Calculations with PBEsol in VASP 6.6.1 are used to find the pressure at which HfW3Mo2N6 (P-3m1) has a lattice parameter c of 17.1393 Å, within 0.0080 Å. Calculations can be performed at 0, 4, 8 and 16 GPa only.

The initial run is made at 0 GPa and gives 17.2256 Å. It is known that pressure usually shortens the lattice parameters. As the value so far is too high, 4 GPa is the appropriate next setting. It yields 17.1805 Å.

The last two runs define a straight line that meets the target at about 7.7 GPa. The nearest possible setting, 8 GPa, yields 17.1378 Å. This is within the tolerance of the target, and the search ends after three runs.